**Tuning the mean nearest-neighbour distance of Lu2YScO6 (R3) by biaxial strain in the (11-20) plane**

The question for Lu2YScO6 (R3) is which biaxial strain in the (11-20) plane puts its mean nearest-neighbour distance at 2.1599 Å, allowing 0.0008 Å either way. We find out with PET-OMat-S calculations in UPET 0.3.1. The settings available for the runs were -1, -0.5, 0, +0.5 and +1 %, and no others.

Our first run is at 0 %, and it comes out at 2.1574 Å.

The value so far is too low. Since stretching a crystal usually moves its atoms apart, the next setting should lie on the side that corrects this, so we try +1 %, which gives 2.1632 Å.

Drawing a straight line through the last two results, we expect the target at about +0.43 %. The nearest setting we can use is +0.5 %. It gives 2.1604 Å.

That is close enough to the target of 2.1599 Å, and the search stops after three runs.